## Finding the thickness of a film with (101) faces that gives HfO2 (P4_2/nmc) a target minimum direct gap

Runs with r2SCAN+D3(BJ)-ATM in the unnamed code are to find the thickness of a film with (101) faces at which the minimum direct gap of HfO2 (P4_2/nmc) is 4.936 eV, within 0.002 eV. Runs are possible only at 5.8, 8.8, 11.7 and 14.6 Å.

Run 1, at 14.6 Å, gives 4.931 eV. Too low at the first run, which used the outermost setting. The next run therefore uses 8.8 Å and gives 4.975 eV. Since the target falls between 8.8 Å and 14.6 Å, 11.7 Å is tried. It gives 4.936 eV. This is within tolerance, and the search ends after three runs.

The table lists each run in sequence.

| thickness (Å) | minimum direct gap (eV) |
|---|---|
| 14.6 | 4.931 |
| 8.8 | 4.975 |
| 11.7 | 4.936 |